We wanted to find the biaxial strain in the (0001) plane at which SiO2 (P3_221) had a volume per atom of 12.33 Å³, give or take 0.04 Å³. For that we ran LDA in VASP. Only the settings -1.6, -0.8, 0, +0.8 and +1.6 % are admissible for the calculations.

We opened with a run at +1.6 %. It returned 12.68 Å³. At this point the value was too high. We knew that stretching a crystal usually gives it more volume, so we moved to +0.8 %, which gave 12.50 Å³. Going by a straight line through the two latest results, the target sat at roughly +0.04 %. The closest setting on offer was 0 %, which came out at 12.32 Å³. This was close enough to 12.33 Å³, so no further runs were needed.